For HgO (C2/c), which pressure gives a density of 11.7 g/cm³? Within 0.1 g/cm³ is close enough. Calculations with rVV10 in the unnamed code will tell. Bear in mind that the runs are limited to 0, 1.5, 3, 4.5 and 6 GPa.

A first calculation at 0 GPa gives 10.5 g/cm³. The current value is too low. It is known that pressure raises the density. This points towards 1.5 GPa, which gives 10.9 g/cm³.

A linear estimate from the last two points puts the target near 4.5 GPa. We run at 4.5 GPa, the closest setting on offer, and get 11.4 g/cm³. A straight line through the last two runs reaches the target at about 6.3 GPa. The nearest setting available is 6 GPa. It gives 11.7 g/cm³. The result falls within the tolerance. No further runs are needed.